At which biaxial strain in the (001) plane does SnCl4 (P2/c) have an effective electron mass of 0.76 mₑ? A deviation of up to 0.01 mₑ is accepted. The search uses PBE+D3(BJ) calculations run in VASP. Runs are possible only at the following settings: -4.5, -3, -1.5 and 0 %.

The search starts at -1.5 %. The result is 0.73 mₑ. This is below the target. A second point is needed to see the trend. It is taken at -3 % and gives 0.70 mₑ. By a straight line through the last two points, the target lies near 0.0 %. 0 % is the nearest setting available. It yields 0.76 mₑ. The condition is fulfilled. No further runs are needed.

The table that follows records each run of the procedure above in its order of execution.

| strain (%) | electron mass (mₑ) |
|---|---|
| -1.5 | 0.73 |
| -3 | 0.70 |
| 0 | 0.76 |